**Finding the shear strain between [11-20] and [0001] that gives Ge (P6_3/mmc) a chosen mean nearest-neighbour distance**

At which shear strain between [11-20] and [0001] does the mean nearest-neighbour distance of Ge (P6_3/mmc) reach 2.4582 Å, within 0.0004 Å? Calculations with PBEsol in VASP 6.6.1 answer this. Calculations are available only at 0, +1.2, +2.4 and +3.6 %.

The search starts at 0 %, which gives 2.4645 Å.

At the first setting, which lies at one end of those available, the value is too high. It follows that the next candidate is +2.4 %. This run gives 2.4585 Å.

This meets the target of 2.4582 Å within the tolerance after two runs.